### Adjusting the volume per atom of Cs4NaLiSb2Cl12 (I4/mmm) by varying the strain along [001] under uniaxial stress

A search was made for the strain along [001] under uniaxial stress at which the volume per atom of Cs4NaLiSb2Cl12 (I4/mmm) equals 29.448 Å³ to within 0.020 Å³, using PBEsol as implemented in Quantum ESPRESSO 7.5. Only the settings -3, -2, -1 and 0 % can be examined, as the runs are restricted to these values.

A first run at 0 % produces 29.890 Å³. Because stretching a crystal usually gives it more volume, a result that is too high points to the side of the range where −1 % lies, and the run at that setting gave 29.738 Å³. The straight line connecting the two latest results crosses the target at about −2.9 %, and the nearest available choice, −3 %, gives 29.447 Å³. That result falls within the tolerance, which brought the search to an end.